Selecting among films that contain gallium by band gap

This section identifies which of 15 films that contain gallium reaches a band gap of 1.88 eV to within 0.10 eV. Each candidate is calculated in turn with r2SCAN in VASP 6.6.1.

The mean nearest-neighbour distance of each candidate is known from earlier calculations and is listed below.

| candidate | crystal structure | film | mean nearest-neighbour distance (Å) |
|---|---|---|---|
| GaBN2(11-20) | P3m1 | 4.3 Å | 1.5831 |
| AgGaS2(110) | I-42d | 4.1 Å | 2.2666 |
| Al2GaSb3(11-20) | P3m1 | 6.5 Å | 2.6594 |
| GaIn2Te3(100) | C2/m | 12.8 Å | 2.9048 |
| GaIn2Sb2As(11-20) | P3m1 | 6.6 Å | 2.6498 |
| Al3GaIn2As3P3(010) | Cm | 18.2 Å | 2.4058 |
| AlGaNi2(110) | Heusler | 8.1 Å | 2.4331 |
| Al2GaAs2P(010) | Imm2 | 5.9 Å | 2.3937 |
| Al2GaSb2As(100) | Imm2 | 8.6 Å | 2.5149 |
| Al2GaInN4(010) | Cm | 6.5 Å | 1.8717 |
| Al4GaSb4As(010) | Cm | 8.7 Å | 2.5687 |
| Ga2InAu2(0001) | P6_3/mmc | 12.8 Å | 2.6272 |
| GaInSb2(11-20) | R3m | 4.5 Å | 2.6643 |
| AlGa2N3(100) | Cmc2_1 | 9.5 Å | 1.8767 |
| GaIn2SbAs2(100) | Imm2 | 4.3 Å | 2.5165 |

For films that contain gallium, earlier results indicate that the band gap is mostly smaller where the mean nearest-neighbour distance is larger. This trend guides the search.

The first candidate is Al2GaSb3(11-20), with a calculated band gap of 0.27 eV. This is below the target, so a crystal with a smaller mean nearest-neighbour distance is next: Al2GaInN4(010), with 1.8717 Å. It gives 1.95 eV. It is the crystal that was looked for, and the search ends here.